# Searching crystals of space group Pmmm that contain nickel for a chosen maximum atomic spin moment

The goal was to find, among 11 crystals of space group Pmmm that contain nickel, a crystal with a maximum atomic spin moment of 2.69 μB, give or take 0.09 μB. Candidates were calculated one by one with PBEsol in Quantum ESPRESSO. Earlier calculations had already given the density of states near the Fermi level of each candidate, as listed below.

| candidate | DOS within 0.2 eV of the Fermi level (states/eV per atom) |
|---|---|
| Fe2Co3Ni3 | 0.8 |
| Fe2Ni2PdPt3 | 0.8 |
| Fe2CoNi3Pt2 | 0.6 |
| FeNi5 | 1.1 |
| FeNi2Pt | 1.0 |
| Fe2CoNi4Pt | 0.6 |
| Co2Ni3Pt3 | 1.4 |
| Ni3Pd | 1.6 |
| Ni3Au | 1.5 |
| TaCoNiRu | 0.9 |
| Ni3Pt | 1.6 |

Earlier results for crystals of space group Pmmm that contain nickel showed that those with a higher density of states near the Fermi level mostly had a smaller maximum atomic spin moment, and this guided the choice.

The first candidate was Fe2CoNi4Pt, with a maximum atomic spin moment of 2.85 μB.

With the result too high, the next pick was Fe2Co3Ni3, whose density of states near the Fermi level was higher at 0.8 states/eV per atom. It gave 2.68 μB.

This was the crystal in question, since its value lay within the tolerance of the target.